The pressure at which the electronic permittivity of LaYO3 (P3m1) reaches 4.741, within 0.010, is determined from PBEsol calculations performed with VASP 6.6.1. The accessible settings were limited to 0, 5, 10 and 20 GPa, and no intermediate values were considered.

At 0 GPa, a value of 4.712 is obtained. The value from the first run at an extreme setting was found to be too low, which left settings on one side only. 10 GPa was taken next and gave 4.809. A linear estimate from the last two runs places the target near 3.0 GPa, so the closest available setting, 5 GPa, is used next and yields 4.762. No setting meets the tolerance. The neighbouring settings 0 GPa and 5 GPa give results either side of the target of 4.741, but neither lies close enough. The nearer is 5 GPa, with 4.762, and a straight line between the two results reaches 4.741 at about 2.9 GPa.